### Picking from crystals that contain calcium by maximum zone-centre phonon frequency without LO shift

Candidates are 14 crystals that contain calcium. Want maximum zone-centre phonon frequency without LO shift at 756 cm⁻¹, within 40 cm⁻¹. PBEsol in VASP 6.6.1, one at a time.

The table lists the bulk modulus for each candidate. These values come from earlier calculations.

| candidate | structure | bulk modulus (GPa) |
|---|---|---|
| CaMoSe4 | I4_1/a | 37 |
| CaLiH3 | cubic perovskite | 51 |
| CaPd2As2 | I4/mmm | 101 |
| CaRu2Ge2 | I4/mmm | 117 |
| CaMoO4 | I4_1/amd | 78 |
| CaYb | Pmmn | 17 |
| Ca2FeH6 | Fm-3m | 64 |
| Ca2AsCl | P3m1 | 36 |
| Ca2TiSnO6 | P4/mmm | 175 |
| CaMgGe | half-Heusler | 45 |
| Ca2Ge | antifluorite | 37 |
| Ca2PdO3 | Immm | 124 |
| CaH2 | fluorite | 46 |
| Ca3SeC | Pm-3m | 50 |

Earlier results on crystals that contain calcium: bulk modulus and maximum zone-centre phonon frequency without LO shift mostly rise together. A higher bulk modulus usually means a higher maximum zone-centre phonon frequency without LO shift. This guides which candidate to try.

Started with Ca2Ge. Got 191 cm⁻¹.

Under target, so higher bulk modulus next. Candidate CaPd2As2, bulk modulus 101 GPa. Result: 251 cm⁻¹.

Too low a result points to a higher bulk modulus, and Ca2PdO3, at 124 GPa, is calculated next, yielding 742 cm⁻¹.

This crystal is the one we wanted. Search done after three runs.